The aim is to find which of 14 crystals that contain titanium has a formation energy of -2.752 eV/atom, within 0.100 eV/atom. The formation energy is calculated for one candidate at a time with PBEsol in GPAW. Known values of the mean atomic mass for all candidates are given in the table.

```
candidate    structure  mean atomic mass (u)
Ba2TiPbO6         Amm2                    63
Ti4InSnC2        P-6m2                    56
TiTa2NbO8         Immm                    53
Zr2TiSiO8         C2/m                    32
TiTaIrMo         F-43m                   129
TiMo7           P4/mmm                    90
ZrTi2PbS6       P4/mmm                    59
TiSn3Se2S6          Cm                    63
KTi2AlO6          Pmm2                    26
TiTa2            P-3m1                   137
Cs4HfTiCl12       R-3m                    66
Ti2NiMoSi4          Pm                    45
MgTiSe3            R-3                    62
TiMnSi2Pb2        C2/m                    96
```

Previous results for crystals that contain titanium show mean atomic mass and formation energy rising together in most cases, those with a higher mean atomic mass having a higher formation energy. This was used to direct the search. Starting with Cs4HfTiCl12, the calculated value is -2.022 eV/atom. This result is too high, so a crystal with a lower mean atomic mass is taken next: TiTa2NbO8, with 53 u. It gives -2.760 eV/atom. Its value lies within the tolerance, and it is thus the crystal sought.